This section finds the biaxial strain in the (0001) plane at which the density of ZnCdSeS (R3m) comes to 5.152 g/cm³, within 0.007 g/cm³, using calculations with Stillinger-Weber in LAMMPS. Calculations are available only at -1, -0.5, 0, +0.5 and +1 %.

The first run, at 0 %, gives 5.081 g/cm³. So far the value is too low. It is known that stretching a crystal usually lowers its density, and this points to −0.5 % as the next setting. The calculation there gives 5.114 g/cm³.

Drawing a straight line through the last two results puts the target near −1.08 %. The run is made at −1 %, the nearest available setting, and gives 5.149 g/cm³. The result is within the tolerance, and with that the search is complete after three runs.